Here the task is to tune the biaxial strain in the (001) plane until the minimum direct gap of HfTi3O8 (C2/m) is 3.26 eV, within 0.01 eV. The runs are done with HSE06 in VASP. The crystal structures had been relaxed with PBE before these calculations. Keep in mind that runs exist for 0, +1.2, +2.4 and +3.6 % only.

We start at +1.2 % and get 3.35 eV.

Too high so far. Since one run says nothing about the direction, we add a run at +2.4 %. It gives 3.30 eV.

The linear estimate from the last two runs is about +3.4 %. Of the available settings, +3.6 % is nearest. It gives 3.27 eV.

That meets the target of 3.26 eV within the tolerance, and the search ends.